Which of the crystals that contain tin has the wanted Debye temperature

Here we look for a crystal among 12 crystals that contain tin with a Debye temperature of 373 K, within 8 K, calculating the Debye temperature with PET-OMAD-S in UPET candidate by candidate. For each candidate, the mean nearest-neighbour distance is known from earlier calculations:

| candidate | mean nearest-neighbour distance (Å) |
|---|---|
| Mg4Si3SnN8 (R3m) | 1.83 |
| In3Ag3SnSb (Pm) | 2.82 |
| Sn3N4 (P31c) | 2.03 |
| Cu3Au3Sn5Bi (P3m1) | 2.68 |
| Ba2SnS3 (P-3m1) | 3.06 |
| Si3Sn5 (P-43m) | 2.64 |
| SnSO (P2_13) | 2.29 |
| Si3Ge5SnPb (Cm) | 2.45 |
| Ag3PtSn4 (P2/m) | 2.75 |
| Ge3Sn (P-4m2) | 2.52 |
| KSn2AsBr2 (P-6m2) | 3.06 |
| Li4Cd2GeSnS8 (Pm) | 2.35 |

For crystals that contain tin, earlier results point to a simple pattern: the mean nearest-neighbour distance and the Debye temperature tend to move in opposite directions. A larger mean nearest-neighbour distance mostly means a lower Debye temperature, and the choice follows from that. Starting with Mg4Si3SnN8, the calculation gives 635 K. That is too high, so the next candidate has a larger mean nearest-neighbour distance: Si3Sn5, with 2.64 Å. It gives 240 K. A linear estimate from the last two results points to a mean nearest-neighbour distance of about 2.37 Å. Li4Cd2GeSnS8, at 2.35 Å, is the nearest of those left, and its result is 259 K. Since the result is below the target, a crystal with a smaller mean nearest-neighbour distance comes next. Sn3N4, at 2.03 Å, gives 370 K. So this is the crystal in question, and the search stops after four runs.